Here we have 11 crystals that contain fluorine. We want one whose static permittivity is 12.43, give or take 0.30. The runs use PBEsol in the unnamed code, one candidate at a time.

We already have the band gap for all candidates from earlier calculations. They are listed below.

```json
[
  {"candidate": "Cs2LiLaF6", "structure": "Fm-3m", "band gap (eV)": 6.78},
  {"candidate": "SrCd2F6", "structure": "P-3m1", "band gap (eV)": 3.64},
  {"candidate": "Y2ScInF12", "structure": "I-42m", "band gap (eV)": 5.50},
  {"candidate": "CaHfF6", "structure": "Fm-3m", "band gap (eV)": 7.54},
  {"candidate": "MgF2", "structure": "fluorite", "band gap (eV)": 6.25},
  {"candidate": "Rb4NbGaF12", "structure": "P-3m1", "band gap (eV)": 3.41},
  {"candidate": "BaSrCu2S2F2", "structure": "P4mm", "band gap (eV)": 1.63},
  {"candidate": "RbZnF3", "structure": "cubic perovskite", "band gap (eV)": 3.72},
  {"candidate": "ZrIn2F6", "structure": "C2/m", "band gap (eV)": 2.66},
  {"candidate": "CsK3F4", "structure": "Pm-3m", "band gap (eV)": 5.04},
  {"candidate": "LaY2H6F3", "structure": "R-3m", "band gap (eV)": 1.72}
]
```

Earlier results for crystals that contain fluorine show a pattern. Those with a larger band gap mostly have a lower static permittivity. We use this to choose the next candidate. We start with CaHfF6. The result is 5.55. The value is below the target. Next comes CsK3F4, whose band gap is smaller at 5.04 eV. The result is 12.23. With this crystal the search is complete.